The question is which of the 13 crystals that contain mercury reaches a band gap of 0.33 eV within 0.04 eV. Each candidate gets its own calculation with r2SCAN in the unnamed code. The formation energy of each candidate is known from earlier calculations. The table lists it.

```json
[
  {"candidate": "Zn2CdHgTe4 (R3m)", "formation energy (eV/atom)": -0.45},
  {"candidate": "Zn2CdHg3Se3S3 (P31m)", "formation energy (eV/atom)": -0.54},
  {"candidate": "Na4HgAs2 (R-3m)", "formation energy (eV/atom)": -0.52},
  {"candidate": "MgCd3HgSe5 (Cm)", "formation energy (eV/atom)": -0.80},
  {"candidate": "MgZn2Hg2Te5 (I-4m2)", "formation energy (eV/atom)": -0.50},
  {"candidate": "HgGeTeS (P4/mmm)", "formation energy (eV/atom)": 0.02},
  {"candidate": "SrHg2AsP (P4mm)", "formation energy (eV/atom)": -0.33},
  {"candidate": "Cu2HgSiSe4 (I-42m)", "formation energy (eV/atom)": -0.35},
  {"candidate": "TiCo2Hg (Heusler)", "formation energy (eV/atom)": 0.09},
  {"candidate": "Hg2Ge2Sb3P (C2)", "formation energy (eV/atom)": 0.07},
  {"candidate": "Cu2HgSiSe2S2 (Fmm2)", "formation energy (eV/atom)": -0.43},
  {"candidate": "Cd5HgSeS5 (P31m)", "formation energy (eV/atom)": -0.72},
  {"candidate": "Li4MgHg3 (Im-3m)", "formation energy (eV/atom)": -0.30}
]
```

For crystals that contain mercury, earlier results link formation energy and band gap. A higher formation energy usually comes with a smaller band gap. The next candidate is chosen on this basis.

The first calculation, for Cd5HgSeS5, gives 1.18 eV. The value is too high. So the next pick is Li4MgHg3, whose formation energy is higher, at -0.30 eV/atom. It gives 0.00 eV. By a straight line through the last two results, the target lies near a formation energy of -0.42 eV/atom. Cu2HgSiSe2S2 comes closest among the rest (-0.43 eV/atom) and gives 0.54 eV. The linear estimate from the last two results is a formation energy of about -0.38 eV/atom. Among the remaining candidates, Cu2HgSiSe4 is nearest, with -0.35 eV/atom. The result is 0.23 eV. Nothing was found in four runs. By the search rule and the results so far, the formation energy of the wanted crystal lies between -0.43 eV/atom and -0.35 eV/atom. No candidate left to try falls there. The closest was Cu2HgSiSe4's, 0.23 eV.